**Finding the biaxial strain in the (0001) plane that gives ScInO3 (R3c) a chosen strain normal to the plane**

We want the strain normal to the plane of ScInO3 (R3c) to come to -0.904 %, within 0.200 %, and ask which biaxial strain in the (0001) plane achieves this. The answer comes from PBEsol calculations in Quantum ESPRESSO 7.5. We can carry out runs at -2, -1, +1 and +2 % and at no other settings.

The search opens with a run at -1 %, which gives 1.049 %. So far the value is too high. Physics gives a clear hint here: a crystal that is stretched in a plane usually gets thinner across it. Following that hint, we move to +2 % and obtain -1.992 %. By a straight-line estimate from the two latest runs, we need about +0.9 %. The closest setting is +1 %, which gives -1.015 %. This meets the tolerance, and no further runs are needed.